Search across 12 crystals of four elements. Target minimum direct gap: 0.45 eV ± 0.09 eV. Each candidate is run with LDA in SIESTA. Volume per atom of the candidates, from earlier calculations:

\begin{tabular}{lr}
\hline
candidate & volume per atom (Å³) \\
\hline
LiInNCl (R3m) & 14.80 \\
Al3Ga2InN6 (Pm) & 11.28 \\
ScGaInN3 (P3m1) & 10.88 \\
ZnGeAsP (I2\_12\_12\_1) & 20.93 \\
AlSiPS (P3m1) & 20.54 \\
Al2GaInS6 (P-3m1) & 19.47 \\
MgCdSn2O4 (Pm) & 15.96 \\
BiSbTeSe2 (R3m) & 28.50 \\
Ga2In6Se5S3 (Pm) & 26.38 \\
Sr2HfPbO6 (C2/m) & 13.76 \\
BaCdW2O8 (I-4) & 13.77 \\
Sr2HfSnO6 (I4/m) & 13.04 \\
\hline
\end{tabular}

Among crystals of four elements, earlier results link a larger volume per atom to a smaller minimum direct gap in most cases. The search uses this to pick the next candidate. Run 1, BiSbTeSe2: 0.24 eV. Result too low. Next candidate Ga2In6Se5S3, volume per atom 26.38 Å³, smaller than before. Result 0.47 eV. That matches the target of 0.45 eV, so this crystal is the answer. Search closed after two runs.